Target mean nearest-neighbour distance of Si3SnC2 (I-4m2): search over pressure

The pressure at which the mean nearest-neighbour distance of Si3SnC2 (I-4m2) comes to 1.9918 Å, within 0.0050 Å, is sought. Calculations were performed with PET-OMat-S in UPET. No settings other than 0, 5, 10 and 20 GPa were considered in the calculations.

First, a run at 0 GPa is performed, giving 2.0887 Å. The next run used 5 GPa, which gave 2.0609 Å. This setting was chosen on the side indicated by physics, since pressure usually brings the atoms closer together and the preceding value was too high. The last two runs, joined by a straight line, place the target at about 17.4 GPa. At 20 GPa, the nearest setting available, 1.9918 Å is obtained. This value lies within the tolerance, so the search was concluded after three runs.